Target: a mean nearest-neighbour distance of 2.3314 Å for Co3Ni2Si10 (Immm), with a tolerance of 0.0040 Å. We vary the share of Co replaced by Ru and calculate each case with PBE in SIESTA 5.4.2. The settings we can actually compute are 0, 33.3, 66.7 and 100 %, and no others.

Starting from 66.7 %, we obtain 2.3620 Å.

This is above the target, and one run is not enough to know which way to move. At 0 % the result is 2.3238 Å.

The runs at 0 % and 66.7 % enclose the target. A run at 33.3 %, between them, gives 2.3417 Å.

The target 2.3314 Å falls between the results for 0 % and 33.3 %, which sit next to each other in the list of settings. Both miss the tolerance. The best we can do is 0 %, with 2.3238 Å. Interpolating linearly, the target would be hit at about 14 %.

For reference, the table collects all runs from above in the order they were carried out.

| share replaced (%) | mean nearest-neighbour distance (Å) |
|---|---|
| 66.7 | 2.3620 |
| 0 | 2.3238 |
| 33.3 | 2.3417 |